A target mean nearest-neighbour distance of 2.5560 Å, with a tolerance of 0.0004 Å, is set for Cd3Hg3Se2S4 (Cm). The required strain along [100] under uniaxial stress is located by calculations with PBEsol in Quantum ESPRESSO. Calculations can be carried out at -1.6, -0.8, 0, +0.8 and +1.6 % and at no other settings.

The initial calculation is performed at 0 % and yields 2.5523 Å.

The value obtained so far is too low. Since stretching a crystal usually moves its atoms apart, +1.6 % was run next, and 2.5568 Å was obtained.

The target is enclosed by the runs at 0 % and +1.6 %, so +0.8 % is calculated next and gives 2.5547 Å.

2.5560 Å is bracketed by the results for +0.8 % and +1.6 %, two neighbouring settings, but neither result is within the tolerance, so no setting is found. The nearest result, 2.5568 Å, was obtained for +1.6 %. Interpolation along a straight line between the two gives about +1.30 %.